The task is to find a crystal with a mean nearest-neighbour distance of 2.42 Å, within 0.01 Å, among 10 crystals that contain tungsten. The mean nearest-neighbour distance of each candidate is computed separately with rev-vdW-DF2 in VASP.

The mean atomic mass is already known for each candidate:

```
candidate   structure  mean atomic mass (u)
HfWSnSe6         P3m1                 106.1
Nb2ReWS8         Pmm2                  67.7
Ti2W2Te7Se       P3m1                 119.6
WSn3Se5S3        P3m1                  85.9
HfWTe2S2        P-6m2                 113.6
NbW3SeS7         P3m1                  79.0
Ti3WTe6Se2       P3m1                 104.2
WMo3Te7Se          Pm                 120.3
W2SeS3             Pm                  90.5
ReWTeS3          P3m1                  99.0
```

Earlier results for crystals that contain tungsten show that those with a higher mean atomic mass mostly have a larger mean nearest-neighbour distance. This guides the choice of the next candidate.

The first candidate is NbW3SeS7. Its mean nearest-neighbour distance comes out as 2.44 Å. This result is too high. A crystal with a lower mean atomic mass is tried next. That is Nb2ReWS8, with a mean atomic mass of 67.7 u. It gives 2.42 Å. The search therefore ends with this crystal.